For Li2AlGaTe4 (Pc), the share of Te replaced by Se is to be found at which the mean nearest-neighbour distance equals 2.47 Å within 0.01 Å. To this end, a series of calculations is performed in VASP with r2SCAN. Runs were possible at 0, 50, 75 and 100 % only, and the discussion below is confined to these settings.

Beginning at 50 %, the first run returns 2.51 Å. Because the value is too high and one run does not show which way to move, a second setting, 75 %, is tried. The result there is 2.47 Å. This is sufficiently close to the target value of 2.47 Å, and the search ends here.